The question is which of 11 crystals that contain palladium has a maximum zone-centre phonon frequency without LO shift of 186 cm⁻¹, within 5 cm⁻¹. To answer it, the maximum zone-centre phonon frequency without LO shift is calculated with PET-OMat-S in UPET 0.3.1, one candidate after the other. The table lists the bulk modulus of each candidate, taken from earlier calculations.

```
candidate     structure  bulk modulus (GPa)
Fe2CoNi3Pd2        Pmm2               133.9
Mn2Pd5Pt         P4/mmm               146.2
Ni2Pd2SiGe         P4mm               170.3
In4CoPd          P4/mmm                78.2
Cu3Ag7Pd2Sn4         Pm                85.3
InPd4Bi           P-6m2               117.2
PdIrGe2            P2_1               150.4
Zn3Pd3GeSn           Pm               100.8
PdPtW6           P4/mmm               255.7
LaMg2Pd9           R-3m               118.2
FeCo2Pd          P4/mmm               169.3
```

Earlier results indicate that, for crystals that contain palladium, the maximum zone-centre phonon frequency without LO shift is mostly higher where the bulk modulus is higher. The choice of candidates follows this pattern.

1. The first candidate is PdIrGe2, and its maximum zone-centre phonon frequency without LO shift comes out as 204 cm⁻¹.
2. This is too high, so a crystal with a lower bulk modulus is tried next: Fe2CoNi3Pd2, whose bulk modulus is 133.9 GPa. It gives 257 cm⁻¹.
3. The result for Fe2CoNi3Pd2 moved away from the target, against the rule of thumb, so the bulk modulus does not account for everything. The search goes on. Since the value is too high, we turn to Cu3Ag7Pd2Sn4, with a lower bulk modulus of 85.3 GPa. The result is 170 cm⁻¹.
4. A linear estimate based on the last two results points to a bulk modulus of about 94.2 GPa, and Zn3Pd3GeSn, the nearest remaining candidate at 100.8 GPa, yields 184 cm⁻¹.

That matches the target of 186 cm⁻¹, so this is the crystal that was sought.